**Search over thickness of a film with (100) faces for a target ionisation energy in LiSiNO (Pca2_1)**

Goal: find the thickness of a film with (100) faces at which LiSiNO (Pca2_1) has an ionisation energy of 7.004 eV within 0.007 eV, using HSE06@PBE calculations in GPAW. Before the calculations, each structure was relaxed with PBEsol. Runs are possible only at 5.2, 7.8, 10.4 and 13 Å.

With 10.4 Å as the starting point, the value is 7.024 eV.
That is too high, and one run does not show which way to go, so a second run follows at 13 Å. It gives 7.026 eV.
Wrong direction. Turning to the other side, a run at 5.2 Å gives 6.778 eV.
With the target between the values at 5.2 Å and 10.4 Å, the next run at 7.8 Å gives 7.007 eV.
The target of 7.004 eV is met within the tolerance, and the search is complete after four runs.